Calculations with r2SCAN in VASP are used to determine the strain along [010] under uniaxial stress at which the transverse strain of Ti2PdPtSi4 (Pm) equals −0.424 %, within a tolerance of 0.090 %. Runs are available at -2, -1, +1 and +2 % and at no other settings.

Starting at −2 %, the value comes out as 0.990 %. Because the current value is too high and a crystal that is stretched in one direction usually shrinks across it, the setting is moved accordingly. The run at −1 % gives 0.457 %.

A linear estimate from the last two runs places the target near +0.7 %. We therefore run at +1 %, the closest setting available, and obtain −0.421 %. The result falls within the tolerance, and the search stops after three runs.